## Finding a set ionisation energy among films that contain sulfur

Aim: find which of 8 films that contain sulfur has an ionisation energy of 4.88 eV, within 0.06 eV. The ionisation energy is calculated with TPSS in VASP 6.6.1, one candidate at a time. The structures used here come from a relaxation with r2SCAN. That step came first.

For each candidate, earlier calculations provide the band gap. These values are listed below.

| candidate | crystal structure | film | band gap (eV) |
|---|---|---|---|
| K2S(111) | antifluorite | 8.5 Å | 2.3 |
| CsCSN(100) | Pnma | 4.1 Å | 4.5 |
| Cd3SeS2(010) | Imm2 | 6.3 Å | 1.7 |
| Pb2SeS(100) | P4/nmm | 8.6 Å | 1.2 |
| ThSO(100) | P4/nmm | 9.8 Å | 2.0 |
| Zn3SeS2(11-20) | P3m1 | 5.8 Å | 2.4 |
| BeS(10-10) | wurtzite | 14.8 Å | 3.6 |
| CdPbTeS(11-20) | R3m | 8.4 Å | 1.3 |

Earlier results for films that contain sulfur show a trend. Those with a larger band gap mostly have a higher ionisation energy. This guides the choice of candidates. Cd3SeS2(010) is calculated first. The ionisation energy is 5.65 eV. Too high. So the next candidate has a smaller band gap. This is Pb2SeS(100), at 1.2 eV. Result: 4.49 eV. A straight line through the last two results puts the target at a band gap of about 1.4 eV. Closest among those left is CdPbTeS(11-20) (1.3 eV), which gives 4.90 eV. The result is within the tolerance. This crystal is the answer. The search took three runs.